Which of 13 crystals of space group P4/nmm that contain fluorine has a lattice parameter c of 7.11 Å, within 0.09 Å? To find out, we calculate the lattice parameter c with LDA in GPAW, one candidate at a time. Each candidate's mean atomic mass is known in advance, as the table shows:

```
candidate	mean atomic mass (u)
SrZnAsF	62
BaIF	94
BaCdSbF	98
SrAgTeF	86
BaCdAsF	86
CaClF	32
SrBrF	62
BaCuTeF	87
BaCuSeF	75
BaCdPF	75
BaZnAsF	74
BaAgTeF	98
BaAgSF	74
```

The choice is guided by a pattern seen earlier in crystals of space group P4/nmm that contain fluorine. Those whose mean atomic mass is higher mostly have a larger lattice parameter c. SrAgTeF goes first, and its lattice parameter c comes out at 9.27 Å. The result is above the target, so we turn to a crystal with a lower mean atomic mass, namely CaClF (32 u), which gives 6.63 Å. That is too low, so the next pick has a higher mean atomic mass: SrBrF, at 62 u. It gives 7.13 Å. That settles it: this crystal is the one we were after.